The band gap of SnO2 (rutile) should come to 0.59 eV, within 0.02 eV. Calculations in the unnamed plane-wave code with PBE show at which biaxial strain in the plane normal to [001] this happens. Runs are possible only at -2.95, -2.02, 0 and +1.36 %.

The first run, at -2.95 %, gives 0.94 eV. The opening run takes an extreme setting. Its value comes out too high, so only the settings on one side stay in play. Next is -2.02 %, which gives 0.85 eV.

The direction is right, but the step is too short. At 0 %, the value becomes 0.68 eV. A straight line through the last two results puts the target at roughly +1.07 %. At +1.36 %, the nearest setting available, the value is 0.59 eV. That is within the tolerance. The search ends after four runs.